Finding the biaxial strain in the (0001) plane that gives Zn3AlInO6 (R3m) a desired density

This section seeks the biaxial strain in the (0001) plane at which Zn3AlInO6 (R3m) attains a density of 5.43 g/cm³, to within 0.01 g/cm³, using PET-OMat-S as implemented in UPET. Calculations are available only at -2, -1, 0, +1 and +2 %, so the answer can be given only in terms of these settings.

Starting at 0 %, the first run returns 5.49 g/cm³.

It is established that stretching a crystal usually lowers its density. As the value found up to this point is too high, the search continued at +1 %, where the calculation gave 5.43 g/cm³. No further calculation is required, as this result already lies within the tolerance.